**Finding a target formation energy among crystals of three elements**

Sought is a crystal among 11 crystals of three elements whose formation energy is -0.721 eV/atom (within 0.080 eV/atom). Candidates are calculated one after the other with PBEsol, using SIESTA.

From earlier calculations, the following values of volume per atom are available for the candidates:

```
candidate,structure,volume per atom (Å³)
Zr4CoAg,I422,19.1
GaInSe2,Pmn2_1,24.1
MgZn5Se6,P3m1,23.6
NaW3O9,P6/mmm,13.8
MgMoN2,P6_3/mmc,9.7
MgPdO2,R-3m,10.5
HfSnS4,P-4m2,21.0
ZrTa3C4,Cmmm,11.3
ScCuSi,P-62m,15.1
HfSnO4,Pmmm,12.4
Li2CdSb,Heusler,18.8
```

Among crystals of three elements, a larger volume per atom has mostly been found together with a higher formation energy in earlier results. The choice of the next candidate was guided by this.

A first calculation for HfSnS4 yields -0.899 eV/atom.

Too low a value is found, so the search moves to a larger volume per atom. For MgZn5Se6, with 23.6 Å³, -0.695 eV/atom is obtained.

This crystal matches the target of -0.721 eV/atom within the tolerance and is taken as the result of the search.